At which biaxial strain in the (11-20) plane does the minimum optical phonon frequency of NaO (P-62m) reach 151.7 cm⁻¹, within 0.7 cm⁻¹? We answer this with a series of PBE calculations in VASP. Because the runs could be performed only at -2.4, -1.6, -0.8 and 0 %, the search for the wanted value is restricted to these settings.

The first run, at -1.6 %, gives 147.2 cm⁻¹. This is too low, and a single run does not show which way to go, so a second run is made at 0 %. It gives 137.9 cm⁻¹. Following a linear estimate of about -2.37 % from the last two runs, we take the closest available setting, -2.4 %, which gives 151.4 cm⁻¹. The value is therefore acceptable, and the search concludes after three runs in total.